I want to find which of 11 crystals of space group Immm has a mean nearest-neighbour distance of 2.010 Å, within 0.040 Å. I calculate the mean nearest-neighbour distance for one candidate at a time with PBE in SIESTA 5.4.2. The table below gives the mean atomic mass of each candidate, which I already had.

```
candidate  mean atomic mass (u)
Ca2Cu3O5                  35.08
Li2PdO2                   30.46
YIn2N3                    60.09
ScAl6Cu6                  45.24
Ca2Ni3O5                  33.62
LaMg2                     62.51
YAl2N3                    30.82
Sc2InN3                   41.13
NaC                       17.50
Ba3Al2Si2                 74.59
YGa2N3                    45.06
```

Among crystals of space group Immm, a higher mean atomic mass has mostly gone with a larger mean nearest-neighbour distance in earlier results, so I let that guide the choice.

I started with Sc2InN3 and got 2.247 Å. Above target. Next candidate: YAl2N3, mean atomic mass 30.82 u, which is lower. It gives 2.090 Å. By a straight line through the last two points, the target lies at a mean atomic mass of about 25.57 u. Of the candidates left, Li2PdO2 is closest with 30.46 u. It gives 1.982 Å. Good enough: this crystal meets the target, and it took three runs.